Goal: find the biaxial strain in the (100) plane at which GeSe (rock salt) has a volume per atom of 22.54 Å³ (±0.04 Å³). All runs used rev-vdW-DF2 in Quantum ESPRESSO 7.5. Runs are only available at -0.8, 0, +0.8 and +1.6 %.

I started at +1.6 % and got 22.78 Å³. Stretching a crystal usually gives it more volume. With the current value too high, that points to +0.8 %, and the run there gives 22.52 Å³. That meets the target of 22.54 Å³ within the tolerance, so no further runs are needed.